The target is a band gap of 2.330 eV, within 0.100 eV, among 10 crystals that contain scandium. Each candidate is calculated in turn with LDA, using the unnamed code. Below, the formation energy of each candidate is given as found in earlier calculations.

| candidate | structure | formation energy (eV/atom) |
|---|---|---|
| Sc2Te2Se | I-4m2 | -1.09 |
| ScTiO3 | R-3c | -3.39 |
| LaScO3 | C2/m | -3.73 |
| ScGa2N3 | P3m1 | -1.11 |
| Sc2GaP3 | P-6m2 | -0.90 |
| ScGaIn2O6 | R3 | -2.42 |
| Sc2GaCo | P4/mmm | -0.56 |
| ScGaO3 | P6_3/mmc | -3.05 |
| Sc3HfIr8 | R3m | -0.72 |
| YScO3 | R-3 | -3.87 |

Among crystals that contain scandium, a higher formation energy has mostly gone with a smaller band gap in earlier results, and the search uses this to choose.

The first candidate is LaScO3, with a band gap of 3.093 eV. With the result too high, ScGaO3 is chosen for its higher formation energy of -3.05 eV/atom. It returns 3.023 eV. Since the result exceeds the target, ScGaIn2O6 follows, its formation energy being higher at -2.42 eV/atom. The result is 2.598 eV. Too high a value calls for a higher formation energy. The candidate ScGa2N3, with -1.11 eV/atom, is calculated next and gives 2.376 eV. This is the crystal the search was looking for, found after four runs.